Goal: find the biaxial strain in the (001) plane at which the density of HfSi (Pnma) reaches 10.301 g/cm³, within 0.020 g/cm³. Calculations with PBE in VASP are used to answer this. Runs can be done at -3, -2, -1 and 0 % only.

First run at 0 %: 10.002 g/cm³. Because stretching a crystal usually lowers its density, a value that is too low means stepping toward −2 %. Result: 10.302 g/cm³. Close enough to 10.301 g/cm³. Done after two runs. Between the runs, interpolation places the exact target of 10.301 g/cm³ at about −1.99 %.